**Crystals of space group P1: looking for a chosen minimum direct gap**

Using LDA in VASP 6.6.1, we go through 10 crystals of space group P1 one by one, looking for a minimum direct gap of 0.60 eV within 0.10 eV. Before these calculations, all structures were relaxed with PBEsol.

We already have the mean atomic mass for all candidates, as listed below.

\begin{tabular}{lr}
\hline
candidate & mean atomic mass (u) \\
\hline
Si3GeP4SeO & 38 \\
Li2H6SeSO10 & 15 \\
Ge2SnTe2Se & 100 \\
ScAlGa2O6 & 31 \\
TiSi2GeN4O2 & 26 \\
Ge2PbTe2Se & 114 \\
Si3GeSeN4O & 31 \\
Si3GeAs4SeO & 55 \\
SiGe2CN4O2 & 27 \\
Si10Ge5Sn & 48 \\
\hline
\end{tabular}

In earlier results for crystals of space group P1, the ones whose mean atomic mass is higher mostly have a minimum direct gap that is smaller, so the mean atomic mass is a useful guide here. The first candidate is Li2H6SeSO10, and its minimum direct gap comes out as 3.96 eV. The result is too high, so the next mean atomic mass should be higher. Ge2SnTe2Se has 100 u. It gives 0.34 eV. Below the target. Si3GeAs4SeO has a lower mean atomic mass, 55 u, and gives 0.63 eV. With that, the crystal we were after is found, after three runs.